Among 9 crystals that contain selenium, the goal is a formation energy of -0.6195 eV/atom, within 0.0300 eV/atom. Candidates are calculated individually with PBE using Quantum ESPRESSO 7.5.

Here is the mean atomic mass of every candidate, which is already available.

```
candidate       structure  mean atomic mass (u)
Mg4TeSe2S           I-42m                 51.85
CsKSe3             Cmc2_1                 81.78
Cd6Se5S                Cm                 91.78
Zr3Se              P6_322                 88.16
In2CdTe2Se2            C2                107.88
Pb2SeS               Pmm2                131.36
LiSnTeSe              R3m                 83.06
ScGe2Bi3Te4Se4       Pmm2                117.39
Ba3Se2S             P-6m2                100.33
```

Earlier results for crystals that contain selenium suggest that a higher mean atomic mass usually goes with a higher formation energy, and we use that to guide the choice. Starting with CsKSe3, the calculated formation energy is -0.8219 eV/atom. This is too low. Going to a higher mean atomic mass leads to Cd6Se5S, at 91.78 u, which gives -0.6185 eV/atom. That is within tolerance, so this crystal is the answer to the search.